**Search among crystals that contain cadmium for a crystal with a specified effective electron mass**

Among 13 crystals that contain cadmium, the aim was to find one with an effective electron mass of 0.172 mₑ within 0.010 mₑ. The effective electron mass was calculated for one candidate at a time with r2SCAN in the unnamed code. Prior to these calculations, the structures were relaxed with PBE.

Values of the band gap from earlier calculations are given for all candidates in the table that follows.

```
candidate       structure  band gap (eV)
MgZnCd4O6            P3m1          0.496
MgZn3Cd2Hg2Se8         Cm          0.860
Zn3CdO4                Pm          0.724
Zn3CdSe2S2           P3m1          1.217
Sc2Zn2CdO6            R3m          1.608
Mg4Cd3O7             R-3m          1.215
Mg3ZnCd2Hg2Se8         Cm          1.206
Mg4CdO5              R-3m          2.898
Ga2CdSe4              I-4          1.803
Cd5Se2S3               Cm          1.192
CdZnS2              P-4m2          1.847
MgZn2Cd3O6           P3m1          0.638
CdRh2O4            spinel          1.200
```

For crystals that contain cadmium, previous results indicated that a larger band gap was mostly accompanied by a larger effective electron mass. This trend was used to choose the next candidate.

1. The first candidate was Cd5Se2S3, for which the effective electron mass came out as 0.123 mₑ.
2. The value was below the target. A crystal with a larger band gap, Zn3CdSe2S2 at 1.217 eV, was calculated next and yielded 0.143 mₑ.
3. Since the value fell short of the target, the next candidate had a larger band gap. This was Ga2CdSe4 (1.803 eV), which gave 0.164 mₑ.

This value agreed with the target of 0.172 mₑ within the tolerance, and the crystal was taken as the one sought.